Goal: among 11 crystals of the Cu3Au type, a crystal with a Debye temperature of 209.52 K (within 10.00 K). Each candidate was run singly with PBE in VASP. Known from previous calculations, the volume per atom of the candidates was as follows.

| candidate | volume per atom (Å³) |
|---|---|
| NbCd3 | 20.04 |
| Pd3Rh | 14.97 |
| LaSn3 | 27.99 |
| TiNi3 | 11.75 |
| La3Sn | 32.10 |
| TiPt3 | 15.37 |
| TaCd3 | 19.86 |
| TiPd3 | 15.09 |
| ScIn3 | 23.40 |
| NbRu3 | 14.74 |
| Co3Rh | 11.89 |

Guide for the choice: in earlier results for crystals of the Cu3Au type, those with a larger volume per atom mostly had a lower Debye temperature.

1. A first calculation on NbCd3 gave a Debye temperature of 283.18 K.
2. Above target, so the search went to ScIn3, whose volume per atom of 23.40 Å³ is larger. Result: 205.78 K.

That matched the target of 209.52 K within the tolerance, and the search among crystals stopped here.